Here the question is at which pressure the density of Sr2TiSnO6 (Pmm2) comes to 5.968 g/cm³ (within 0.020 g/cm³). Calculations with PBEsol in the unnamed plane-wave code provide the answer. Runs are available at 0, 2.5, 5 and 7.5 GPa and at no other settings.

At 0 GPa, the starting point, the result is 5.750 g/cm³. The value so far is too low. Since pressure raises the density, the next run moved to 2.5 GPa, which gave 5.840 g/cm³. A straight line through the last two runs reaches the target at about 6.1 GPa. The nearest available setting is 5 GPa, which gives 5.925 g/cm³. The last step went the right way but not far enough, so we continued to 7.5 GPa. This gives 6.005 g/cm³. No available setting meets the tolerance. The target of 5.968 g/cm³ lies between the results for the neighbouring settings 5 GPa and 7.5 GPa, but neither is close enough. The nearer of the two is 7.5 GPa, at 6.005 g/cm³, and a straight line between the two results reaches the target at about 6.3 GPa.